We're looking through 9 crystals that contain nitrogen for a longitudinal speed of sound of 5.425 km/s, with a tolerance of 0.200 km/s. The longitudinal speed of sound of each candidate is calculated with PET-MAD-S 1.6 in UPET as we go. So we start from what earlier calculations give for the volume per atom of each candidate:

| candidate | structure | volume per atom (Å³) |
|---|---|---|
| Al6PN5 | P3m1 | 11.676 |
| YSc4InN6 | C2/m | 12.128 |
| ScAl3N4 | Pm-3m | 9.141 |
| Nb5CN4 | R-3m | 10.986 |
| Sc5AlN6 | C2/m | 10.804 |
| CuSbN2 | I-42d | 13.218 |
| Al2GaBN4 | Fmm2 | 9.408 |
| Ti2NbMoN4 | Cmmm | 9.960 |
| SrTaNO2 | C2/m | 13.182 |

Here is what guides the choice: among crystals that contain nitrogen, a larger volume per atom mostly goes with a lower longitudinal speed of sound, going by earlier results.

The search opens with Al6PN5, with a longitudinal speed of sound of 9.558 km/s.

The result exceeds the target, and the search turns to a larger volume per atom. The choice is CuSbN2, at 13.218 Å³, which yields 5.389 km/s.

Finally, CuSbN2 comes out at 5.389 km/s, close enough to 5.425 km/s, and we stop after two runs.